The density of states near the Fermi level of 15 crystals that contain iron is to be calculated with PW91 in SIESTA, one candidate at a time, until one meets 0.309 states/eV per atom within 0.030 states/eV per atom. Before these calculations, the structures had been relaxed with PBE.

The mean atomic mass is already known for every candidate and is listed in the table below.

```
candidate    structure  mean atomic mass (u)
FeCoPd2           Pmmm                    82
Fe2Ni3Pd2Ru       Pmm2                    75
FePt2Ir        Heusler                   160
Fe2Co3          I4/mmm                    58
ScFeRh            Imma                    68
Fe2Co3Ni3        P-4m2                    58
MnFeNi2           Pmmm                    57
MnFeNiPd          Pmmm                    69
FeNiPdPt          Pmmm                   104
La2TiFeO6       P4/mmm                    48
ZnCdFeNi          Pmm2                    73
Fe2Co3Au3         Pmmm                   110
MnFeSb2O6           R3                    45
MnFePt2           Pmmm                   125
MnFeCo2         P4/mmm                    57
```

Earlier results for crystals that contain iron show that those with a higher mean atomic mass mostly have a higher density of states near the Fermi level, and this guided the choice of candidates. The first candidate is Fe2Co3Au3, whose density of states near the Fermi level comes out as 0.820 states/eV per atom. Since the result lies above the target, we turn to a crystal with a lower mean atomic mass, namely La2TiFeO6 (48 u), which yields 0.304 states/eV per atom. Its value matches the target of 0.309 states/eV per atom within the tolerance, so this crystal is the one the search was looking for.